## Reaching a chosen band gap in GeO2 (rutile) by adjusting biaxial strain in the (001) plane

Our aim is to tune the biaxial strain in the (001) plane until the band gap of GeO2 (rutile) equals 1.041 eV within 0.020 eV, with every step computed using PBE in CP2K 2026.2. The calculations, however, can only be carried out at -3, -1.5, 0, +1.5 and +3 %, and at no other settings.

The first run, at 0 %, gives 0.923 eV. The result is too low, but a single run leaves the direction open. A second calculation at -3 % gives 1.186 eV. From the last two points, a straight line hits the target at about -1.3 %. Running at -1.5 %, as close as the settings allow, yields 1.037 eV. The result is close enough to the target value of 1.041 eV to fall within the tolerance, and the search is complete after three runs.

All of the calculations mentioned above appear in the table below, listed in the order in which they were run.

| strain (%) | band gap (eV) |
|---|---|
| 0 | 0.923 |
| -3 | 1.186 |
| -1.5 | 1.037 |